Finding the strain along [001] under uniaxial stress that gives ZnPd (P4/mmm) a target minimum optical phonon frequency

At what strain along [001] under uniaxial stress does the minimum optical phonon frequency of ZnPd (P4/mmm) come to 173.77 cm⁻¹, within 0.60 cm⁻¹? To find out, we ran PBEsol calculations in VASP at several settings. Because runs can only be done at -1.6, -0.8, 0, +0.8 and +1.6 %, the question has to be settled at one of these settings.

At 0 %, the first calculation yields 177.82 cm⁻¹.

Since the value is too high and one point alone gives no direction, we try +1.6 % next, which yields 172.49 cm⁻¹.

Because the runs at 0 % and +1.6 % lie on either side of the target, we run at +0.8 % next and obtain 175.29 cm⁻¹.

Between the neighbouring settings +0.8 % and +1.6 % the result passes the target of 173.77 cm⁻¹, yet neither of them lands within the tolerance. The closest we can get is +1.6 %, which gives 172.49 cm⁻¹. A linear estimate between the two places the target at about +1.23 %.